## Finding the biaxial strain in the (001) plane at which SiSn (Pmma) reaches a given mean nearest-neighbour distance

The task is to find the biaxial strain in the (001) plane at which SiSn (Pmma) has a mean nearest-neighbour distance of 2.526 Å, within 0.003 Å, using HSE06 in VASP. Calculations are available only at the following settings: 0, +1.2, +2.4 and +3.6 %.

At 0 %, the first run yields 2.519 Å.

Because stretching a crystal usually moves its atoms apart and the value so far is too low, +2.4 % is the setting to try next. It gives 2.548 Å.

With the target between the values at 0 % and +2.4 %, the search moves to +1.2 %, which gives 2.534 Å.

No available setting meets the target of 2.526 Å. The results for the neighbouring settings 0 % and +1.2 % bracket it, but neither lies within the tolerance. The closest is 0 %, with 2.519 Å. A straight line between the two results reaches the target at about +0.6 %.